**Finding the biaxial strain in the (010) plane at which KScSn2O6 (Pmm2) reaches a target minimum direct gap**

In this section I look for the biaxial strain in the (010) plane that brings the minimum direct gap of KScSn2O6 (Pmm2) to 1.58 eV, within 0.01 eV, with calculations done in CP2K at the PBE level. Only the settings -1.5, -0.75, 0, +0.75 and +1.5 % were available for the runs.

Starting at 0 %, the calculation returns 1.49 eV.

Since the value is too low and a single run cannot tell which direction to move in, a second run at +0.75 % was needed, and it gives 1.42 eV.

A linear estimate from the last two runs puts the target near −0.96 %, so I chose the nearest available setting, −0.75 %, where the result is 1.56 eV.

The previous step went the right way without getting far enough, and so the next run at −1.5 %, further on, gives 1.62 eV.

Neither −1.5 % nor −0.75 % meets the tolerance, although the target of 1.58 eV lies between their results and the two settings are neighbours. The closest result is 1.56 eV, from −0.75 %. Drawing a straight line between both results gives about −1.00 % for the target.

To give a complete picture, the runs are set out below in the same order in which they were made.

| strain (%) | minimum direct gap (eV) |
|---|---|
| 0 | 1.49 |
| 0.75 | 1.42 |
| −0.75 | 1.56 |
| −1.5 | 1.62 |